Identifying a candidate with the required work function among sheets that contain niobium

The aim is to find which of 11 sheets that contain niobium has a work function of 7.38 eV, to within 0.07 eV. The work function is calculated for one candidate at a time with LDA in VASP.

The mean nearest-neighbour distance of each candidate is known from earlier calculations and is listed below.

| candidate | form | mean nearest-neighbour distance (Å) |
|---|---|---|
| NbVTe4 | single layer | 2.69 |
| NbIN | single layer | 2.32 |
| Nb3Br8 | single layer | 2.59 |
| NbVS4 | single layer | 2.35 |
| NbWTe2S2 | single layer | 2.51 |
| NbTe2 | single layer | 2.77 |
| NbVSe4 | single layer | 2.48 |
| Ta3NbS8 | single layer | 2.45 |
| Nb2CS2 | single layer | 2.31 |
| NbO2 | 3 layers | 2.05 |
| Nb2SeS3 | single layer | 2.47 |

Earlier results for sheets that contain niobium show that those with a larger mean nearest-neighbour distance mostly have a smaller work function, and this guides the choice of candidates. Nb3Br8 is taken first, and its work function is 4.54 eV. Since the result is below the target, NbO2 is chosen next for its smaller mean nearest-neighbour distance of 2.05 Å. Its result is 7.39 eV. This crystal is therefore the one being looked for.